Target: a density of states near the Fermi level of 0.35 states/eV per atom, give or take 0.03 states/eV per atom. Candidates: 15 crystals that contain tantalum. Method: PW91 in FLEUR, one crystal per run. The crystal structures were relaxed beforehand with r2SCAN, a different method from the one used here. The mean atomic mass is known for all candidates. Here it is:

```
candidate  structure  mean atomic mass (u)
Ta3Ge5        P4/mmm                113.25
Ta3As5        P4/mmm                114.68
ScTaZnPt        P4mm                121.59
TaNb3C4         C2/m                 63.46
ZrTaF6         Fm-3m                 48.27
TiTaNbMo3       Cmm2                101.60
Ta2NbSi6        C222                 69.26
TaSi3C4         P3m1                 39.16
LuTaZnPt        P4mm                154.09
Ti3TaSi4        Pmmm                 54.61
ZrTaZnPt        P4mm                133.16
Ta2Nb3P5        Immm                 79.55
Ta2VMoC4        C2/m                 69.60
ZrTaWSi6          P2                 69.39
TaNbRu6       P4/mmm                110.03
```

For crystals that contain tantalum, earlier results point one way: a higher mean atomic mass mostly comes with a higher density of states near the Fermi level. The choice of candidate follows this.

The first crystal calculated is Ta3As5. Result: 0.72 states/eV per atom.

Above target. Next is Ta2NbSi6, with a lower mean atomic mass of 69.26 u. Result: 0.36 states/eV per atom.

This crystal meets the condition, and the search ends here.